# Identifying one of the crystals that contain platinum with a specified electron mean free path at 300 K

Among 10 crystals that contain platinum, a crystal with an electron mean free path at 300 K of 20.15 nm is sought, within a tolerance of 0.80 nm. Each candidate is calculated in turn, with PBEsol in the unnamed plane-wave code. For each candidate, the Fermi velocity is available from earlier work and is summarised here.

```
candidate  structure  mean Fermi velocity (×10⁵ m/s)
PtRhIr2         P4mm                             5.0
Cu3Pt         I4/mmm                             7.2
NbPtRh2       P4/mmm                             3.8
PdPtGe         I-4m2                             9.8
AuPt            R-3m                             6.3
PtRhMo2         P4mm                             4.9
AlCuPt2         P3m1                             6.2
PtMo            Pmma                             3.8
PtTe       NiAs type                             6.7
PtIr            R-3m                             4.9
```

The choice is guided by a trend seen in earlier results for crystals that contain platinum: where the Fermi velocity is higher, the electron mean free path at 300 K is mostly longer as well. The first calculation, for PdPtGe, yielded 22.65 nm. As the value is too high, the search moved to a lower Fermi velocity, choosing Cu3Pt (7.2 ×10⁵ m/s). The calculation gave 35.32 nm. The result for Cu3Pt moved away from the target, contrary to the rule of thumb. The Fermi velocity is evidently not the sole factor. The search continues. As the value is too high, the search moved to a lower Fermi velocity, choosing PtIr (4.9 ×10⁵ m/s). The calculation gave 5.91 nm. The straight line through the two latest results met the target at a Fermi velocity of about 6.0 ×10⁵ m/s, and AlCuPt2, at 6.2 ×10⁵ m/s, was the nearest candidate left. It gave 20.08 nm. The result matches the target of 20.15 nm, so this is the crystal that was looked for. The search took four runs.